At which share of S replaced by Se does Ta3S4 (C2/m) reach a lattice parameter c of 6.505 Å, within 0.020 Å? We answer that by running MACE-MPA-0 calculations in MACE 0.3.16. Keep in mind that the choices are 0, 25, 50, 75 and 100 %. We can't do a run at any other setting.

The first run, at 50 %, gives 6.297 Å. That's too low, and from one run we can't tell which way to go, so we try 25 %. It gives 6.281 Å. That step took us further off, so we switch sides and try 75 %. It gives 6.377 Å. That moved us toward the target but not all the way, so we push on to 100 %. It gives 6.491 Å. This result meets the target within the tolerance, and with four runs made, we're finished.